Using N12 as run in VASP, calculations are performed for Si4GeSn3 (P3m1) at several values of the biaxial strain in the (0001) plane until its in-plane stress lies within 0.200 GPa of −2.651 GPa. It should be kept in mind that the runs are restricted to the settings -1.6, -0.8, +0.8 and +1.6 %.

At +1.6 %, the first run gives a value of 2.355 GPa. So far the value is too high. Since more stretching needs more tensile stress, the next setting should lie on the side that corrects this, and −0.8 % was chosen. It gave −1.280 GPa.

By a linear estimate from the two most recent runs, the target lies at about −1.71 %. The calculation at the nearest available setting, −1.6 %, gives −2.630 GPa. This is close enough to the target to end the search, which took three runs in total.

Each of the runs mentioned above is listed in the table that follows, in the order of calculation.

```
strain (%),in-plane stress (GPa)
1.6,2.355
-0.8,-1.280
-1.6,-2.630
```